### Share of Ru replaced by Fe needed for a given density in Ru (fcc)

This search varies the share of Ru replaced by Fe for Ru (fcc). The target is a density of 10.2 g/cm³, give or take 0.2 g/cm³. The calculations use PET-OMat-S in UPET 0.3.1. The settings available for runs are 0, 25, 50, 75 and 100 %, and no others.

First run: at 100 %, the value is 9.0 g/cm³. The first run at an extreme setting gave a value that was too low. This leaves settings on one side only. We therefore try 50 %. The result is 10.7 g/cm³. A linear estimate from the last two runs points to about 65 %. We run at 75 %, the closest setting available. The result is 9.8 g/cm³. The target of 10.2 g/cm³ lies between the results for 50 % and 75 %. Neither result is within the tolerance. The closer one is 75 %, with 9.8 g/cm³. A straight line between the two results reaches the target at about 64 %.

The runs appear below in the order in which they were carried out.

```
share replaced (%)  density (g/cm³)
100                             9.0
50                             10.7
75                              9.8
```